At which strain along [1-100] under uniaxial stress does the minimum optical phonon frequency of Al2O3 (R-3c) reach 308.25 cm⁻¹, within 0.60 cm⁻¹? Calculations with r2SCAN in the unnamed code answer the question. Calculations are available only at -1.5, 0, +1.5 and +3 %.

Starting at +1.5 %, the result is 301.64 cm⁻¹. As the value falls short of the target and the direction is not yet known, the next run is at +3 %. It gives 293.08 cm⁻¹. On a straight line through the last two runs, the target falls at roughly +0.3 %. The next run is therefore at 0 %, which gives 306.47 cm⁻¹. The last step helped but fell short, so -1.5 %, further on, comes next. It yields 308.01 cm⁻¹. The target is reached within the tolerance, and the search finishes here.